Calculations with PBEsol, run in VASP, are used here to find the pressure that brings the maximum zone-centre phonon frequency without LO shift of Ti (P6/mmm) to 237.80 cm⁻¹ within 0.70 cm⁻¹. Not every setting is open to calculation. Runs can be carried out at 0, 2, 4 and 8 GPa only.

To begin with, a calculation at 4 GPa yields 230.67 cm⁻¹. With the value too low and no direction yet known, the next calculation goes to 2 GPa. It returns 226.77 cm⁻¹. The last two points, joined by a straight line, suggest about 7.7 GPa. Taking the nearest setting, 8 GPa, the result is 237.54 cm⁻¹. Close enough: the search is complete.